## Finding the strain along [0001] under uniaxial stress that gives Ga5SbAs4 (R3m) a chosen uniaxial stress

The question here is at which strain along [0001] under uniaxial stress the uniaxial stress of Ga5SbAs4 (R3m) reaches −2.1 GPa, to within 0.2 GPa. We answer it with GFN1-xTB calculations in tblite 0.8.0. The set of possible runs is fixed: -2.4, -1.2, +1.2 and +2.4 %.

The search begins with a run at −1.2 %, giving −1.1 GPa. As more stretching needs more tensile stress, and the result so far is too high, −2.4 % is tried next. It yields −2.2 GPa. This meets the target of −2.1 GPa within the tolerance, so no further runs are needed. Interpolated between the runs, the setting for exactly −2.1 GPa is about −2.29 %.